This search covers 14 crystals that contain germanium. The goal is a minimum direct gap of 0.804 eV within 0.100 eV, and we calculate candidates one at a time using PBEsol in the unnamed plane-wave code.

The table below lists the mean nearest-neighbour distance for each candidate, taken from earlier calculations.

\begin{tabular}{lrr}
\hline
candidate & structure & mean nearest-neighbour distance (Å) \\
\hline
Ge3PbO8 & Cmmm & 1.919 \\
CsGeI3 & R3m & 3.039 \\
SiGeO4 & P-3m1 & 1.652 \\
GeSnO4 & P6\_3mc & 1.756 \\
Ti2GePbO6 & P4/mmm & 2.086 \\
Si4GeC5 & I-4 & 1.894 \\
Ti2Pt2SiGe & R3m & 2.525 \\
Mg4Si2GeSnN8 & P1 & 1.869 \\
Cd2Ge2AsP3 & C2 & 2.398 \\
Na6WGeO8 & P2 & 2.009 \\
SiGe5N8 & I-4 & 1.807 \\
ZrGeO4 & P-4m2 & 1.948 \\
HfGe2SnO6 & P4/mmm & 2.173 \\
GeSO3 & P2\_1/m & 1.649 \\
\hline
\end{tabular}

Earlier results for crystals that contain germanium show that those with a larger mean nearest-neighbour distance mostly have a smaller minimum direct gap, which helps choose where to look next.

1. First up is Na6WGeO8, with a minimum direct gap of 3.035 eV.
2. Being too high, this points towards a larger mean nearest-neighbour distance. The candidate CsGeI3, with a mean nearest-neighbour distance of 3.039 Å, gives 0.748 eV.

This crystal meets the requirement, which finishes the search after two runs.